Here is the question. At which biaxial strain in the (001) plane does the mean nearest-neighbour distance of Si3Ge (P2/m) reach 2.3745 Å, within 0.0008 Å? We answer it with r2SCAN calculations in VASP. The catch is that runs exist for 0, +0.8, +1.6 and +2.4 % and for nothing in between.

First try: 0 %. That gives 2.3592 Å. Right now we are too low. From physics, stretching a crystal usually moves its atoms apart. So the next run should use +0.8 %. That run gives 2.3646 Å.

Use the last two points for a linear estimate. That gives about +2.27 %. The available setting nearest to it is +2.4 %, with 2.3742 Å. This meets the target 2.3745 Å within the tolerance. No more runs are needed.